The question considered is which biaxial strain in the (11-20) plane brings the band gap of AlCuO2 (P6_3/mmc) to 2.23 eV, with a tolerance of 0.02 eV. It is answered by PBEsol calculations in VASP 6.6.1. Results exist for the settings -3.6, -2.4, -1.2 and 0 % only. Intermediate settings were not computed.

The first run, at 0 %, gives 1.96 eV.

A value that is too low at the outermost setting leaves only one direction open. This was the outcome of the first run, and the search continued with -1.2 %, which gave 2.10 eV.

A straight line through the last two runs reaches the target at about -2.3 %. The nearest available setting is -2.4 %, which gives 2.22 eV.

As the result falls within the tolerance, the search is complete.